Here the task is to find, among 11 crystals of two elements, a crystal whose bulk modulus is 157 GPa, with a tolerance of 7 GPa. Each candidate is calculated separately with PBE, running SIESTA. Earlier calculations give me the volume per atom for each candidate, as follows.

| candidate | volume per atom (Å³) |
|---|---|
| Mg3Bi (Cu3Au type) | 24.7 |
| HfC (rock salt) | 12.6 |
| KNa3 (Fm-3m) | 43.3 |
| AlIn (P4/mmm) | 22.2 |
| TiCo (CsCl type) | 13.3 |
| Li3Pb (Fm-3m) | 19.0 |
| CdAg (CsCl type) | 18.9 |
| Zn3Mo (Cu3Au type) | 14.2 |
| FeCo (CsCl type) | 11.6 |
| Al3Co (P4/mmm) | 14.2 |
| NiSi (CsCl type) | 11.4 |

Among crystals of two elements, a larger volume per atom has mostly gone with a lower bulk modulus in earlier results, so I let that steer the search.

1. I start with NiSi, whose bulk modulus comes out at 197 GPa.
2. Too high, then. I move to Zn3Mo, whose volume per atom is larger at 14.2 Å³, and get 157 GPa.

That is within the tolerance, so this is the crystal I was looking for.